The aim here is to find the biaxial strain in the (110) plane for which Al2Os (I4/mmm) has a density of 9.84 g/cm³, within 0.02 g/cm³, using PBEsol calculations in GPAW 26.7.0. Runs are limited to -1, -0.5, 0, +0.5 and +1 %, and no intermediate settings are available.

A first calculation is made at 0 % and gives 9.79 g/cm³. So far the value is too low. It is known that stretching a crystal usually lowers its density. The search therefore moves to −0.5 %, which gives 9.87 g/cm³. Between the neighbouring settings −0.5 % and 0 % the result passes the target of 9.84 g/cm³, but neither of them falls within the tolerance. Of the two, −0.5 % comes closest, with 9.87 g/cm³. Interpolating linearly, the target would be reached at about −0.31 %.